The task is to find, among 10 crystals that contain aluminium, a crystal with a density of states near the Fermi level of 0.27 states/eV per atom, to within 0.02 states/eV per atom, calculating one candidate at a time with PBE+D3(BJ) in Quantum ESPRESSO 7.5. Here is the mean nearest-neighbour distance for each candidate, taken from earlier calculations:

| candidate | structure | mean nearest-neighbour distance (Å) |
|---|---|---|
| BaAlGe | P-6m2 | 2.861 |
| AlAuSeO | R3m | 2.302 |
| AlCuSeO | R3m | 2.186 |
| AlSbP2 | P-4m2 | 2.441 |
| AlGa | R-3m | 2.835 |
| Al2B2SbN3 | R3m | 1.790 |
| Al2PN | P-4m2 | 2.055 |
| Al2PN | R-3m | 2.211 |
| Al2AsP | R-3m | 2.537 |
| AlAsPN | P-6m2 | 2.168 |

We lean on earlier results for crystals that contain aluminium here, which show that those with a larger mean nearest-neighbour distance mostly also have a higher density of states near the Fermi level.

Our first pick is Al2PN (P-4m2). It comes out at 0.08 states/eV per atom. The value is too low. The next choice is therefore AlAuSeO, which has a larger mean nearest-neighbour distance of 2.302 Å, and its result is 0.28 states/eV per atom. So this is the crystal we were looking for.